**Tuning the band gap of GaSe (P6_3/mmc) by biaxial strain in the (0001) plane**

At which biaxial strain in the (0001) plane does the band gap of GaSe (P6_3/mmc) come to 0.250 eV, within 0.030 eV? Calculations with LDA, run in FLEUR MaX-R8.1, are used to settle this. Before these calculations, the crystal structures had been relaxed with a different method, PBE+D3(BJ). No runs can be made between the listed settings, which are -0.8, 0, +0.8 and +1.6 %.

At 0 %, the starting point, the result is 0.623 eV.

As the result is too high and the direction of change is not yet known, the workflow tries +0.8 % next and obtains 0.440 eV.

Drawing a straight line through the two most recent results puts the target near +1.63 %, so the next run uses the closest available setting, +1.6 %, and obtains 0.269 eV.

The result is within the tolerance, so the workflow accepts it and stops the search.